To establish the biaxial strain in the (001) plane at which the mean nearest-neighbour distance of Ti3Al8Mo (Imm2) equaled 2.707 Å to within 0.002 Å, a series of MACE-MPA-0 calculations was run in MACE. Only the settings -3, -1.5, 0, +1.5 and +3 % were available for the calculations.

We started at +3 % and obtained 2.713 Å. It is known that stretching a crystal usually moves its atoms apart. As the current value was too high, +1.5 % was tried next and yielded 2.706 Å. This met the target of 2.707 Å within the tolerance, completing the search after two runs.